# Searching over pressure for a target band gap in BeS (P4/nmm)

At which pressure does the band gap of BeS (P4/nmm) come to 2.2 eV, within 0.1 eV? I answered this with PBEsol calculations in the unnamed plane-wave code. The available settings are 0, 0.3, 0.7, 1.5, 3, 5, 7.5 and 10 GPa. No runs are possible between or beyond these values.

The first run, at 0 GPa, gave 3.4 eV. Starting from the extreme setting gave a result above the target, so there was only one direction left to go. I moved to 0.7 GPa, and the result was 3.2 eV. The last two runs put the target at about 4.20 GPa on a straight line. At 5 GPa, the nearest available setting, I got 2.3 eV. Since this lies within the tolerance, no further runs were needed. The search took three runs in total.